The workflow calculates the refractive index of 11 crystals of four elements, one at a time. It stops when a result lies within 0.030 of 1.995. The calculations use r2SCAN+D3(BJ) in the unnamed plane-wave code.

Earlier calculations provide the starting data. The table lists the band gap for each candidate.

<table>
<tr><th>candidate</th><th>structure</th><th>band gap (eV)</th></tr>
<tr><td>BaCaW2S8</td><td>I-4</td><td>1.432</td></tr>
<tr><td>SrMgTi2O6</td><td>Fm-3m</td><td>2.389</td></tr>
<tr><td>Th2SiGeO8</td><td>I-4m2</td><td>5.152</td></tr>
<tr><td>CuAg2PS4</td><td>I-4</td><td>1.578</td></tr>
<tr><td>La2MgTiO6</td><td>R-3</td><td>3.714</td></tr>
<tr><td>ZnAg2SiS4</td><td>Pmn2_1</td><td>1.912</td></tr>
<tr><td>MgGeAsP</td><td>I2_12_12_1</td><td>1.573</td></tr>
<tr><td>La2MgSiO6</td><td>R-3</td><td>4.432</td></tr>
<tr><td>K2MgZnF6</td><td>Fm-3m</td><td>6.612</td></tr>
<tr><td>TaNbIn2O8</td><td>P2</td><td>3.962</td></tr>
<tr><td>BaBiAsO6</td><td>P312</td><td>2.257</td></tr>
</table>

Earlier results cover crystals of four elements. They show that a larger band gap mostly comes with a lower refractive index. The workflow uses this to pick candidates.

The search starts with TaNbIn2O8. The result is 2.158. Since the value is too high, the next crystal needs a larger band gap. La2MgSiO6 has a band gap of 4.432 eV. Its calculated value is 2.091. The linear estimate through the last two points is a band gap of about 5.105 eV. No remaining candidate matches it exactly. Th2SiGeO8 is nearest, at 5.152 eV, and gives 1.901. Search outcome: no match. The wanted crystal should have a band gap between 4.432 eV and 5.152 eV, according to the results and the rule that guided the search. The remaining candidates all lie outside this range. Of the crystals computed, Th2SiGeO8 came closest, with 1.901.